The question in this section is which of 12 crystals that contain tantalum has a mean nearest-neighbour distance of 2.51 Å, to within 0.03 Å. The mean nearest-neighbour distance was calculated one candidate at a time with MACE-MPA-0 in MACE. The mean atomic mass of each candidate is already known and is listed in the table below.

```
candidate	mean atomic mass (u)
Hf2TaNbC4 (C2/m)	84.86
TiTaB2 (P4/mmm)	62.61
Ca2TaSnO6 (P4/mmm)	47.58
TaCo6W (P-6m2)	89.80
TaW (Imma)	182.39
LaScTa2S8 (Cm)	66.85
LaYTaNbO8 (C2)	52.47
YTaGe2O8 (I-4m2)	45.26
Ta2NbW3 (Cmm2)	167.72
TaMo3 (P2/m)	117.20
Ta2NbN3 (Pmc2_1)	82.80
Ta3Sb2 (R-3m)	157.27
```

The choice of candidates was guided by earlier results for crystals that contain tantalum, in which a higher mean atomic mass is mostly accompanied by a larger mean nearest-neighbour distance. The first candidate is TiTaB2, and its mean nearest-neighbour distance comes out as 2.27 Å. The result falls short of the target, so TaCo6W was chosen for its higher mean atomic mass (89.80 u). It gives 2.50 Å. This is close enough to 2.51 Å to meet the tolerance, so this crystal is the one that was wanted.